**Search among crystals of space group I-4m2 for a given longitudinal speed of sound**

This search goes through 15 crystals of space group I-4m2, one at a time, until one shows a longitudinal speed of sound of 4.01 km/s within 0.10 km/s. Method: PET-MAD-S 1.6 in UPET.

Volume per atom of each candidate, from earlier calculations:

```
candidate,volume per atom (Å³)
In2CuBiSe2,28.74
Nb4CN2,12.25
Mg2Zn2HgSe5,25.47
Al2GaSbAs2,25.01
AlIn2As2N,21.78
Ga2InAs3,24.64
Si5Sn,22.33
Ti4CN2,10.99
Al2GaSb3,29.34
In3SbAs2,30.48
Al3SbAs2,25.03
AlIn2Sb3,33.04
AlGa4Sb5,29.04
Hg3SeS2,27.33
AlCuPt2,14.09
```

The choice follows earlier results for crystals of space group I-4m2: those with a larger volume per atom mostly have a lower longitudinal speed of sound.

The search begins with In2CuBiSe2, whose longitudinal speed of sound is 3.41 km/s. Since the value is too low, Al3SbAs2 is tried next for its smaller volume per atom of 25.03 Å³. It gives 5.26 km/s. A straight line through the last two results puts the target at a volume per atom of about 27.54 Å³. Of those left, Hg3SeS2 comes nearest (27.33 Å³) and gives 3.00 km/s. Following a straight line through the last two results, a volume per atom of about 26.30 Å³ should fit. Mg2Zn2HgSe5, with 25.47 Å³, is the nearest remaining and gives 3.97 km/s. This is the crystal sought, and the search ends.